Finding the biaxial strain in the (0001) plane that gives MnBi2Te2Se2 (R3m) a wanted mean nearest-neighbour distance

The task: find the biaxial strain in the (0001) plane at which MnBi2Te2Se2 (R3m) has a mean nearest-neighbour distance of 2.8761 Å, to within 0.0020 Å. Each run is a rev-vdW-DF2 calculation in VASP 6.6.1. Keep in mind that runs can be done at -2, -1, 0, +1 and +2 % and nowhere in between.

Start with 0 %: the result is 2.8867 Å. The current value is too high. Since stretching a crystal usually moves its atoms apart, we choose −2 %, and the result is 2.8671 Å. From the last two runs, a linear estimate puts the target at about −1.1 %. At −1 %, the nearest available setting, the result is 2.8768 Å. This meets the target of 2.8761 Å: −1 % gives 2.8768 Å, and the search ends after three runs.